Which biaxial strain in the (0001) plane gives Mo2TeSe3 (P3m1) a strain normal to the plane of 0.5 %, to within 0.1 %? This is determined by calculations with PBE+D3(BJ) in VASP 6.6.1. Calculations are limited to -2.4, -1.2, +1.2 and +2.4 %.

The search begins at +2.4 %, which gives −1.0 %. The result so far is too low, and a crystal that is stretched in a plane usually gets thinner across it. This points to +1.2 %. Result: −0.5 %. The last two results, joined by a straight line, reach the target at about −1.2 %. At −1.2 %, the nearest available setting, the result is 0.5 %. That meets the target of 0.5 %. Search complete.